The aim is to find, among 14 point defects in crystals that contain gold, one with a change in volume per atom of -1.5 % to within 0.1 %. Candidates are calculated one after another using EAM in LAMMPS. Known from earlier calculations, the distance to the site's neighbours of the candidates is as follows.

| candidate | crystal structure | defect | mean distance to neighbours (Å) |
|---|---|---|---|
| CuAu2 | P-3m1 | Ni-doped, cell of 27 atoms | 2.7558 |
| Au | bcc | Ag-doped, cell of 32 atoms | 2.8426 |
| AgAu3 | Cu3Au type | Pd-doped, cell of 32 atoms | 2.8499 |
| Ag3Au | Cu3Au type | Pt-doped, cell of 32 atoms | 2.8549 |
| Au3Pt | Cu3Au type | Ni-doped, cell of 32 atoms | 2.8272 |
| AuPt3 | Cmmm | 4.17% Ag | 2.8250 |
| AgAu2Pd | P2/m | 6.25% Mg | 2.9035 |
| CuAu3 | P4/mmm | Co-doped, cell of 32 atoms | 2.7437 |
| Cu3Au | Cu3Au type | Ni-doped, cell of 32 atoms | 2.5957 |
| Ag6Au7 | R-3m | Pb-doped, cell of 52 atoms | 3.2118 |
| CuAu4 | R-3m | Ag-doped, cell of 35 atoms | 2.8808 |
| AuPd | R-3m | 6.25% Pt, +1% biaxial strain in the (0001) plane | 2.8009 |
| AgAuPd2 | P2/m | Pt-doped, cell of 32 atoms | 2.7999 |
| Au2Pb | cubic Laves | Ag-doped, cell of 24 atoms | 2.8804 |

Guided by earlier results for point defects in crystals that contain gold, in which a larger distance to the site's neighbours mostly came with a larger change in volume per atom, the search picks its candidates accordingly.

For the first candidate, Ag-doped CuAu4, the change in volume per atom comes out as -0.1 %. Too high a result leads to Ni-doped Cu3Au, a candidate with a smaller distance to the site's neighbours (2.5957 Å). The calculation gives -1.5 %. That crystal meets the target of -1.5 %, and the search stops here.